This study searches for the thickness of a film with (110) faces that brings the band gap of InP (zinc blende) to 0.98 eV, to within 0.04 eV, using PBE calculations in VASP. Only the settings 4.2, 8.4, 12.6 and 16.8 Å were available for the runs.

Starting from 8.4 Å, the first result is 1.23 eV. As the result is too high and the direction of change is not yet known, we try 4.2 Å next and obtain 1.83 eV. The direction of the last step was wrong. Going to 16.8 Å, on the other side, gives 0.90 eV. The target lies between the results at 8.4 Å and 16.8 Å, so the next run is at 12.6 Å, between the two. It gives 1.01 eV. This meets the target of 0.98 eV within the tolerance, so the search stops after four runs.

Each run mentioned above appears in the table that follows, in the order in which it was performed.

```json
[
  {"thickness (Å)": 8.4, "band gap (eV)": 1.23},
  {"thickness (Å)": 4.2, "band gap (eV)": 1.83},
  {"thickness (Å)": 16.8, "band gap (eV)": 0.90},
  {"thickness (Å)": 12.6, "band gap (eV)": 1.01}
]
```